Task for BeO (wurtzite): tune the biaxial strain in the (0001) plane until the bulk modulus hits 240 GPa, within 1 GPa. All runs use PBEsol in Quantum ESPRESSO. The only settings we can calculate are -1.5, -1, -0.5 and 0 %.

At 0 % the calculation returns 219 GPa. At the extreme setting tried first, the value is too low, so only one direction is open. The next run takes -1 % and returns 233 GPa. We fit a straight line to the last two runs, which hits the target near -1.50 %. The run at -1.5 %, closest to that, gives 240 GPa. The value is close enough to 240 GPa, so the search closes after three runs.